Which of these 15 crystals that contain aluminium has an effective hole mass of 0.56 mₑ, within 0.10 mₑ? I calculate the effective hole mass one candidate at a time, with RPBE in SIESTA. Structural relaxation was done separately, with PBEsol. Each candidate's minimum direct gap, taken from earlier calculations, is shown below.

```json
[
  {"candidate": "Al2Ga5As6P", "structure": "R3m", "minimum direct gap (eV)": 1.17},
  {"candidate": "BaAl2SnO6", "structure": "R32", "minimum direct gap (eV)": 0.42},
  {"candidate": "Al4Ga4Sb3As5", "structure": "Pm", "minimum direct gap (eV)": 0.41},
  {"candidate": "AlGaIn4N6", "structure": "P3m1", "minimum direct gap (eV)": 0.36},
  {"candidate": "AlGaInN3", "structure": "Cm", "minimum direct gap (eV)": 1.40},
  {"candidate": "Al5In2As7", "structure": "I-4m2", "minimum direct gap (eV)": 1.39},
  {"candidate": "Al3InO6", "structure": "Cm", "minimum direct gap (eV)": 3.50},
  {"candidate": "LuAlO3", "structure": "P-3m1", "minimum direct gap (eV)": 3.22},
  {"candidate": "BaTiAl2O6", "structure": "R32", "minimum direct gap (eV)": 1.69},
  {"candidate": "LaYAl2O6", "structure": "I-42m", "minimum direct gap (eV)": 3.77},
  {"candidate": "ScAl2GaO6", "structure": "Pm", "minimum direct gap (eV)": 3.62},
  {"candidate": "AlGa2InS6", "structure": "R3", "minimum direct gap (eV)": 1.42},
  {"candidate": "MgAlInO4", "structure": "R3m", "minimum direct gap (eV)": 2.95},
  {"candidate": "Al4SiO8", "structure": "C2/m", "minimum direct gap (eV)": 4.77},
  {"candidate": "YAl2GaN4", "structure": "P-42m", "minimum direct gap (eV)": 2.72}
]
```

For crystals that contain aluminium, I know from earlier results that the effective hole mass is mostly larger when the minimum direct gap is larger. I pick candidates accordingly.

Starting with YAl2GaN4: 1.54 mₑ. The result is above the target, so the next pick has a smaller minimum direct gap. That is AlGa2InS6, with 1.42 eV, and it gives 0.64 mₑ. That is the crystal sought. I needed two runs to find it.